We searched 12 crystals of space group Pmm2 that contain sulfur for one with a maximum zone-centre phonon frequency without LO shift of 387.51 cm⁻¹ (within 7.00 cm⁻¹). Candidates were calculated one after another with MACE-MPA-0 in MACE.

From earlier calculations we had the following values of mean nearest-neighbour distance for the candidates.

```
candidate,mean nearest-neighbour distance (Å)
Cd2Sn2TeSeS2,2.82
Ta2S5,2.35
ZnCdSeS,2.47
SrSnS2,2.87
Hg4Te2SeS,2.71
Ba2Ti2SO5,2.11
CsYSO,2.50
Ta3NbS10,2.37
CsGaSO,2.29
InCuSeS,2.41
Ge2Sn2TeSeS2,2.71
Cd4SeS3,2.59
```

The choice followed earlier results for crystals of space group Pmm2 that contain sulfur, in which a larger mean nearest-neighbour distance was mostly accompanied by a lower maximum zone-centre phonon frequency without LO shift. For CsGaSO, the first candidate, the result was 397.74 cm⁻¹. Too high. The next candidate, Ta2S5, had a larger mean nearest-neighbour distance of 2.35 Å and came out at 389.60 cm⁻¹. It was within the tolerance, so this crystal was the one sought and the search stopped.